Goal: a lattice parameter c of 21.854 Å for Pb2TeSe (R-3m), within 0.010 Å, by tuning the pressure. Calculations: AM05 in SIESTA 5.4.2. I can only run the calculations at 0, 0.5, 1 and 2 GPa.

I started at 0 GPa and got 21.926 Å.

So far the result is too high. I know that pressure usually shortens the lattice parameters, so the next setting to try was 1 GPa. It gave 21.774 Å.

The last two runs, joined by a straight line, point to about 0.47 GPa. The closest I can take is 0.5 GPa, which gives 21.852 Å.

Close enough to 21.854 Å. Search done.